Finding the shear strain between [0001] and [11-20] that sets the band gap of Se (P3_121)

At what shear strain between [0001] and [11-20] does the band gap of Se (P3_121) reach 0.351 eV, to within 0.004 eV? We answer this with calculations using PBEsol in GPAW. The crystal structures had been relaxed beforehand with PBE+D3(BJ). It should be borne in mind that the computations are limited to 0, +1.2, +2.4 and +3.6 %.

The opening run is made at 0 %, and it returns 0.372 eV. The opening run, at an extreme setting, gave too high a value. That leaves settings on a single side. Next is +2.4 %, with a result of 0.319 eV.

Drawing a straight line through the two most recent results, we expect the target near +1.0 %. We therefore run at +1.2 %, the closest setting to hand, and obtain 0.352 eV. That result is close enough to the target of 0.351 eV, and the search ends after three runs.